**Matching of a target surface energy within a set of films that contain zinc**

A surface energy of 1.14 J/m², within 0.03 J/m², is sought among 10 films that contain zinc. For this purpose, the candidates are calculated individually with the unnamed code at the r2SCAN level.

Values of mean nearest-neighbour distance from earlier calculations are given below for all candidates.

| candidate | crystal structure | film | mean nearest-neighbour distance (Å) |
|---|---|---|---|
| Zn5TeSe2S2(100) | Imm2 | 4.0 Å | 2.33 |
| ZnHgTeSe(11-20) | P3m1 | 4.3 Å | 2.49 |
| ZnGeO3(100) | Pnma | 5.1 Å | 1.85 |
| Mg4ZnO5(010) | Immm | 6.3 Å | 2.09 |
| Mg2ZnSi2(001) | P2/c | 13.3 Å | 2.56 |
| ZnCd2S3(100) | C2 | 6.0 Å | 2.36 |
| ZnBeTe2(110) | I-42d | 10.3 Å | 2.47 |
| ZnHgS2(10-10) | P6_3mc | 10.2 Å | 2.34 |
| BaZnF4(010) | Cmc2_1 | 14.6 Å | 2.10 |
| Zn2CdTe3(100) | I-4m2 | 8.8 Å | 2.64 |

The choice of the next candidate was guided by earlier results for films that contain zinc, according to which the surface energy mostly falls as the mean nearest-neighbour distance rises.

A first calculation is performed for Zn2CdTe3(100) and yields a surface energy of 0.28 J/m². With the result below the target, Mg4ZnO5(010) is selected next for its smaller mean nearest-neighbour distance of 2.09 Å. This yields 1.04 J/m². Since the value is too low, the search moves to a smaller mean nearest-neighbour distance. For ZnGeO3(100), with 1.85 Å, 1.12 J/m² is obtained. As this value lies within the tolerance of the target, the search among the crystals was concluded with this candidate.